Which of these 12 crystals that contain titanium has a density of 6.7 g/cm³, give or take 0.2 g/cm³? One candidate at a time, r2SCAN calculations in GPAW answer that. Below is the mean atomic mass of each candidate, which is known in advance.

```
candidate                  mean atomic mass (u)
Zr2TiPtSi4 (Pm)                              67
TiTaNb2Cu4 (P4mm)                            84
HfTiNb2Si8 (Cm)                              53
Ti4Nb2CN (P-3m1)                             50
TiPd (R-3m)                                  77
Zr2HfTiS8 (C2/m)                             55
TiGe2 (I4/mmm)                               64
LaTiO3 (cubic perovskite)                    47
TiTa2Ru3 (P4/mmm)                           119
ZrTiSn2O6 (P4/mmm)                           47
ZrTi3Si4 (Cc)                                43
Sc2TiPbO6 (R32)                              44
```

The choice is guided by a trend seen in earlier results for crystals that contain titanium: a higher mean atomic mass mostly goes with a higher density. A first run on Sc2TiPbO6 yields 5.7 g/cm³. With the last result too low, HfTiNb2Si8 follows (mean atomic mass 53 u, which is higher), and it gives 5.8 g/cm³. That is too low, so a crystal with a higher mean atomic mass comes next: TiGe2, whose mean atomic mass is 64 u. It gives 6.7 g/cm³. Close enough: this is the crystal that was wanted.